A search for a target density of SnO2 (rutile) by adjusting the strain along [001] under uniaxial stress

For SnO2 (rutile), the strain along [001] under uniaxial stress is varied until the density reaches 6.71 g/cm³ within 0.01 g/cm³, with each run calculated by MACE-MPA-0 in MACE 0.3.16. The choice is limited to -3, -1.5, 0, +1.5 and +3 %, because runs were possible only at these settings.

At 0 %, the first calculation gives 6.66 g/cm³.
Up to this point the value was too low. It is known that stretching a crystal usually lowers its density, so the search moved to -3 % and obtained 6.71 g/cm³.
This is within the tolerance, so the search ended after two runs.